Finding the strain along [111] under uniaxial stress that sets the mean nearest-neighbour distance of BP (zinc blende)

We seek the strain along [111] under uniaxial stress that brings the mean nearest-neighbour distance of BP (zinc blende) to 1.974 Å. The tolerance is 0.001 Å. Calculations use PET-OMat-S in UPET. Calculations are available only at -2.4, -1.2, 0, +1.2 and +2.4 %.

At 0 %, the result is 1.968 Å. The current result is too low. It is known that stretching a crystal usually moves its atoms apart. The search therefore moves to +1.2 %, which gives 1.971 Å.

Drawing a straight line through the last two results points to about +2.4 %. At the nearest setting, +2.4 %, the result is 1.974 Å. The tolerance is met, and the search ends here.

The table below lists all runs in the order in which they were made.

```
strain (%)  mean nearest-neighbour distance (Å)
0                                         1.968
1.2                                       1.971
2.4                                       1.974
```